Target minimum direct gap in crystals of space group P3m1

Target: a minimum direct gap of 1.2 eV, within 0.1 eV. Candidates: 10 crystals of space group P3m1. Method: PBE+D3 in Quantum ESPRESSO 7.5, one candidate at a time. The crystal structures were relaxed with PBE+D3(BJ) before these calculations. Candidates and their known mean atomic mass:

```
candidate	mean atomic mass (u)
Ga2In2SeS3	68.03
Al4Se3S	47.11
CuBiSbCl	107.43
Al4TeSe2S	53.19
Ga3InTe4	104.30
Sn2SeS3	68.76
Ga3InSe3S	74.12
Ga3InSe4	79.98
Zn2BrCl3	52.84
Mg2IBr3	69.20
```

For crystals of space group P3m1, earlier results link the two properties. Those with a higher mean atomic mass mostly have a smaller minimum direct gap. The next candidate is chosen on this basis.

First candidate: Sn2SeS3. Result: 1.0 eV.

The result is below the target. Next is Ga2In2SeS3, whose mean atomic mass is lower, at 68.03 u. It gives 0.8 eV.

Against the rule of thumb, Ga2In2SeS3 moved away from the target. Other factors than mean atomic mass matter too. We go on. Since the value falls short of the target, Al4TeSe2S is chosen next for its lower mean atomic mass of 53.19 u. Result: 1.2 eV.

This crystal meets the target of 1.2 eV. The search ends here.